Here is how I looked for the thickness of a hydrogen-capped film with (110) faces that brings the ionisation energy of Ge (diamond) to 4.90 eV, within 0.03 eV. All runs used PBE in CP2K. For the setting itself, the options are limited to 4, 6, 8 and 10 Å.

The first run, at 10 Å, gave 4.36 eV.

After the first result came back too low at an end of the range, the search could only go one way. 8 Å was next in line and returned 4.43 eV.

Moving further in the same direction, to 4 Å, gave 4.90 eV.

This lands close enough to the target of 4.90 eV, and the search ended after three runs.